### Ionisation energy across films with (010) faces: progress toward a match

Which of 13 films with (010) faces has an ionisation energy of 5.510 eV, within 0.100 eV? To answer this, we calculated the ionisation energy of the candidates one at a time, with PBE in Quantum ESPRESSO. For each of the candidates, the band gap is available from previous calculations, as shown below.

```
candidate        crystal structure    film  band gap (eV)
Pb2O3(010)                  P2_1/c  11.5 Å           0.90
Cd4Te3Se(010)                   Cm   9.2 Å           1.47
Sc2TiSiO7(010)                  Cm   8.8 Å           3.83
ZnHg2Se2S(010)                  Cm   6.3 Å           1.05
ZrGeO4(010)                 P2_1/m   7.4 Å           3.32
GaIn3Sb4(010)                   Cm   9.2 Å           0.66
Bi4PClO4(010)                 C2/m   3.9 Å           1.20
CdSn2Te2Se(010)             P2_1/m   4.4 Å           0.90
HfSnO4(010)                   Cmmm  13.8 Å           1.73
Zn3TeSeS(010)                   Cm   8.2 Å           1.97
TaAlO4(010)                   Pbcn   5.7 Å           4.45
YSc2N3(010)                   Immm   7.0 Å           0.21
Ti2N2O(010)                 Cmc2_1  12.1 Å           1.89
```

The selection was guided by the trend seen earlier for films with (010) faces, in which a larger band gap mostly comes with a higher ionisation energy.

1. The first candidate was HfSnO4(010), whose ionisation energy came out as 7.277 eV.
2. The result was too high. We therefore chose a candidate with a smaller band gap, GaIn3Sb4(010) with 0.66 eV, and obtained 4.571 eV.
3. From a linear estimate based on the last two results we expected the target near a band gap of 1.03 eV, so we took ZnHg2Se2S(010), the closest remaining candidate at 1.05 eV, and obtained 5.579 eV.

This is the crystal that was sought, so the search ended here after three runs.